At what share of O replaced by F does MgZnO2 (P3m1) get a lattice parameter c of 5.1173 Å, within 0.0100 Å? Calculations with PET-MAD-S 1.6 in UPET 0.3.1 answer that. Settings other than 0, 5.56, 8.33 and 16.67 % could not be run, so only those values are covered.

I began at 5.56 % and got 5.1880 Å.

Since the value is too high and a single point gives no direction, I tried 16.67 % next, which gives 5.3358 Å.

A straight line through the last two runs reaches the target at about 0.2 %. The nearest available setting is 0 %, which gives 5.1203 Å.

Close enough: the result is within tolerance, and three runs were needed in total.